## Films with (100) faces: screening for a target ionisation energy

Target for this search: an ionisation energy of 4.92 eV, within 0.05 eV, among 13 films with (100) faces. The candidates are calculated one by one with PBEsol in GPAW.

The table below lists the mean nearest-neighbour distance of the candidates, taken from previous calculations.

| candidate | crystal structure | film | mean nearest-neighbour distance (Å) |
|---|---|---|---|
| CoIrSi2(100) | P2_1 | 4.6 Å | 2.3291 |
| SrAgSF(100) | P4/nmm | 8.1 Å | 2.4328 |
| VBS4(100) | I-4 | 5.0 Å | 1.9808 |
| Cd3Br4F2(100) | I4/mmm | 4.0 Å | 2.3735 |
| Sc2GeS4(100) | I-4m2 | 5.2 Å | 2.4268 |
| YClO(100) | P4/nmm | 9.7 Å | 2.4066 |
| TiO2(100) | C2/m | 11.6 Å | 1.8462 |
| BaCaZr2O6(100) | Imm2 | 8.8 Å | 2.0996 |
| Mg2Ge3O8(100) | – | 10 Å, Mg at the surface | 1.8993 |
| Te2Se(100) | C2 | 10.8 Å | 2.6465 |
| Al4GaAs5(100) | I-4 | 13.5 Å | 2.4776 |
| Ga2AsCl(100) | Pmn2_1 | 6.0 Å | 2.3423 |
| In2Te5(100) | I4/m | 8.0 Å | 2.7640 |

Earlier results for films with (100) faces show that those with a larger mean nearest-neighbour distance mostly have a lower ionisation energy. This trend guides the choice of candidates here. Starting with Te2Se(100), the result was 4.75 eV. Too low. Following the rule of thumb, Al4GaAs5(100) was chosen next for its smaller mean nearest-neighbour distance of 2.4776 Å, and it gave 4.95 eV. The result matches the target of 4.92 eV, so this is the crystal that was looked for. The search took two runs.